I now ask what share of In replaced by Ga brings the band gap of InP (zinc blende) to 3.0 eV, allowing a tolerance of 0.1 eV. To find out, I carried out a series of PBE0@PBE calculations in GPAW. I did not relax the structures with the method used for the properties but beforehand, with PBE. The available data are limited to the settings 0, 25, 50, 75 and 100 %.

The run at 50 %, with which I began, gives 2.1 eV. Being below the target, this result calls for a second run to establish the direction. At 75 % I obtain 2.5 eV. The last step went in the right direction but not far enough, so I moved further, to 100 %. This gives 3.0 eV. With this result inside the tolerance, no further runs are needed. The search took three runs.

The table below lists all the runs described above, in the order in which I made them.

| share replaced (%) | band gap (eV) |
|---|---|
| 50 | 2.1 |
| 75 | 2.5 |
| 100 | 3.0 |